The minimum direct gap of Ga3InSe4 (P3m1) should reach 1.0 eV within 0.1 eV. The biaxial strain in the (0001) plane is varied to find the point. Method: PBE+D3(BJ), program: CP2K 2026.2. The choice is limited to -2, -1, 0 and +1 %. Runs at other settings are not possible.

First setting +1 %. The value comes out as 0.3 eV.

An extreme setting was used for the first run. The value it gave was too low. The search can only move one way from there. 0 % came next. It gave 0.5 eV.

The last two points on a straight line give about -2.5 % for the target. The run goes to -2 %, the nearest option, and gives 1.0 eV.

This is close enough. The search is complete after three runs.